## Target band gap for W2Te3S (single layer), varying the biaxial strain in its plane

Goal: find the biaxial strain in its plane at which the band gap of W2Te3S (single layer) reaches 1.290 eV, within 0.020 eV. Calculations with PW91 in FLEUR MaX-R8.1 answer this. The crystal structures had been relaxed with PBEsol before these calculations. We can run at -1.5, 0, +1.5 and +3 %, nothing in between.

The first run, at +3 %, gives 0.939 eV.
The first run used an extreme setting and gave a value that is too low, so only settings on one side remain. Next is 0 %, which gives 1.247 eV.
The last step went the right way but not far enough, so the next run is at -1.5 %, further on. It gives 1.288 eV.
This is within the tolerance, so the search ends.